Searching crystals that contain titanium for a given mean nearest-neighbour distance

Goal: a mean nearest-neighbour distance of 1.9298 Å, with a tolerance of 0.0300 Å. Candidates: 13 crystals that contain titanium. Method: revPBE in GPAW, one crystal per run.

Candidates with their known mean atomic mass:

| candidate | structure | mean atomic mass (u) |
|---|---|---|
| HfTiSi4 | Amm2 | 56.45 |
| Sr2TiPbO6 | Fm-3m | 52.63 |
| Ti2Ni | antifluorite | 51.48 |
| TiPd | CsCl type | 77.14 |
| TiTaMo2 | Heusler | 105.18 |
| TiH2 | fluorite | 16.63 |
| Ti3Sn | Cu3Au type | 65.58 |
| TiTaC2 | P4/mmm | 63.21 |
| Ti2GeO6 | C222 | 29.37 |
| TiNbRh4 | F-43m | 92.07 |
| Ti4Cu3Ir | P4/mmm | 71.79 |
| Ti2Ga | P6_3/mmc | 55.15 |
| TiPd3 | Cu3Au type | 91.78 |

Among crystals that contain titanium, those with a higher mean atomic mass mostly have a larger mean nearest-neighbour distance, according to earlier results. The choice follows that.

First up: TiTaMo2. Result: 2.7823 Å.

The last result is above the target, so the search moves to a lower mean atomic mass. Ti2Ni, with 51.48 u, gives 2.5465 Å.

Above target, so TiH2 is chosen for its lower mean atomic mass of 16.63 u. It yields 1.9240 Å.

This is the crystal that was looked for.